The aim is to find the pressure at which ScSn2BiO6 (Imm2) has a minimum direct gap of 0.84 eV (tolerance 0.01 eV). Calculations were run with PBE in GPAW. The available settings are limited to 0, 2, 4 and 6 GPa.

The first run, at 2 GPa, gives 0.81 eV.

As the result falls short of the target and one run cannot indicate the way to go, a further calculation is done at 6 GPa, with a result of 0.95 eV.

The runs at 2 GPa and 6 GPa enclose the target, so the next setting is 4 GPa, between them. The result is 0.88 eV.

The settings 2 GPa and 4 GPa are adjacent, and their results bracket 0.84 eV. Neither is close enough, so no setting is accepted. The nearest result is 0.81 eV, from 2 GPa, and a straight line between the two points crosses the target at about 2.9 GPa.